Using LDA in CP2K 2026.2, we look for the share of Sb replaced by As at which ScSbTeSe2 (R3m) reaches an effective hole mass of 0.18 mₑ, allowing a deviation of 0.01 mₑ. We cannot choose the setting freely, because runs are possible only at 0, 25, 50 and 75 %.

At 75 %, the starting point, the result is 0.15 mₑ. Since the first run, made at the end of the range, gave a value that was too low, every setting that could raise it lies on the same side. We take 25 % next and find 0.21 mₑ.

Drawing a straight line through the last two results, we expect the target near 50 %. We run the closest available setting, 50 %, and obtain 0.18 mₑ. This agrees with the target within the tolerance, which concludes the search.

The following table summarises the runs made, keeping the order in which they were done.

```
share replaced (%)  hole mass (mₑ)
75                            0.15
25                            0.21
50                            0.18
```